We seek the strain along [001] under uniaxial stress at which SiGeS4 (I-4) attains a minimum direct gap of 2.512 eV to within 0.005 eV, determining it through PBE+D3 calculations in VASP 6.6.1. It should be kept in mind that the available settings are limited to -1.5, 0, +1.5 and +3 %.

A calculation at 0 % provides the starting value of 2.486 eV. Being too low, the value calls for a second run to find the direction, and at -1.5 % this yields 2.511 eV. This value is within the tolerance of the target, so no further runs were needed, and the search was complete after two runs.